### Finding the pressure at which NaLi2Sb (Heusler) reaches a chosen volume per atom

In this example we ask at which pressure the volume per atom of NaLi2Sb (Heusler) reaches 18.67 Å³, within 0.20 Å³. We answer the question with calculations using LAK in VASP. The calculations can be carried out only at the following settings: 0, 2.5, 5 and 7.5 GPa.

We begin at 0 GPa and obtain 19.93 Å³. The current value is too high. From physics we expect the following: pressure lowers the volume per atom. Following this, we continue with 5 GPa and obtain 17.50 Å³. Assuming a straight line through the two most recent points, we expect the target at about 2.6 GPa. The run at 2.5 GPa, the nearest available setting, gives 18.68 Å³. This is within the tolerance of the target, so the search ends here after three runs.